The task was to find the pressure at which the lattice parameter c of Sc2AlGaO6 (Cm) reached 5.754 Å, within 0.005 Å. This was determined with PBE calculations in VASP 6.6.1. The calculations could be set up at 0, 2.5, 5 and 7.5 GPa and at no other settings.

A first calculation at 0 GPa returned 5.842 Å.

Because pressure usually shortens the lattice parameters, and because the value so far was too high, the search continued with 2.5 GPa. This run gave 5.805 Å.

A straight line through the last two runs reached the target at about 5.9 GPa. The nearest available setting was 5 GPa, which gave 5.775 Å.

By linear estimate from the two latest runs, the target lay near 6.8 GPa. The next run used 7.5 GPa and gave 5.751 Å.

The result met the target of 5.754 Å within the tolerance, so no further runs were made.